# Searching crystals of space group P-6m2 that contain hydrogen for a chosen maximum zone-centre phonon frequency without LO shift

Here the question is which of 11 crystals of space group P-6m2 that contain hydrogen reaches a maximum zone-centre phonon frequency without LO shift of 750.8 cm⁻¹, within 30.0 cm⁻¹. The candidates are calculated with PBEsol in VASP 6.6.1, one at a time.

The table below gives the known mean atomic mass of each candidate.

```
candidate  mean atomic mass (u)
VSnH                       56.9
CdAgHCO3                   40.2
YHSe                       56.3
BaScGeH                    64.0
CaScGeH                    39.7
CsCdHCO3                   43.8
CaYGeH                     50.7
RbCdHCO3                   37.0
BaYSiH                     63.8
SrScGeH                    51.6
BaScSiH                    52.8
```

For crystals of space group P-6m2 that contain hydrogen, a higher mean atomic mass has mostly gone together with a lower maximum zone-centre phonon frequency without LO shift in earlier results. We use this to decide which candidate to try. The search starts with CsCdHCO3, which gives 1420.3 cm⁻¹. Too high. BaYSiH, with a higher mean atomic mass of 63.8 u, comes next. It yields 792.0 cm⁻¹. This is too high, so a crystal with a higher mean atomic mass comes next: BaScGeH, with 64.0 u. It gives 738.4 cm⁻¹. This matches the target within the tolerance, so this crystal is the one we were looking for.